We want the volume per atom of Al2NiPt (Pmn2_1) to come to 13.60 Å³, within 0.02 Å³, by changing the biaxial strain in the (100) plane. Calculations with PBEsol in VASP show when it does. Only the settings -3, -2, -1 and 0 % are available for runs.

The first run, at -2 %, gives 13.29 Å³.
The value is too low. Since stretching a crystal usually gives it more volume, the next setting to try is -1 %, which gives 13.45 Å³.
From the last two runs, a linear estimate puts the target at about -0.1 %. At 0 %, the nearest available setting, the result is 13.60 Å³.
That is close enough to 13.60 Å³, so we stop.